### Picking out one of the crystals of space group Pm by its band gap

Here we search 9 crystals of space group Pm for one whose band gap comes to 1.804 eV within 0.200 eV. Calculations with HSE06 in the unnamed plane-wave code are run for one candidate at a time. The structures themselves come from an earlier relaxation with PBE, not from the method used for the properties.

To guide the search, we can use the mean atomic mass of each candidate, which is already known and given in the table.

```
candidate      mean atomic mass (u)
CdNi3Ge4O8                     44.2
CdNi3Ge4Se8                    75.7
Zr4Pd3PtSi3Ge                  86.3
BaMgSeO                        64.2
TaVO5                          44.6
BaZnSeO                        74.4
ZrHfTi2O8                      41.1
Zr2HfTiO8                      44.7
Si2Ge3SnN8                     36.1
```

For crystals of space group Pm, earlier results show that the mean atomic mass and the band gap mostly move in opposite directions, so that a higher mean atomic mass goes with a smaller band gap. We used this trend to pick the next candidate.

We begin the search with BaMgSeO and obtain a band gap of 2.852 eV. This is too high, so we next take a crystal with a higher mean atomic mass: BaZnSeO, whose mean atomic mass is 74.4 u. It gives 1.928 eV. This crystal fulfils the target of 1.804 eV. It is the one we were looking for, found after two runs.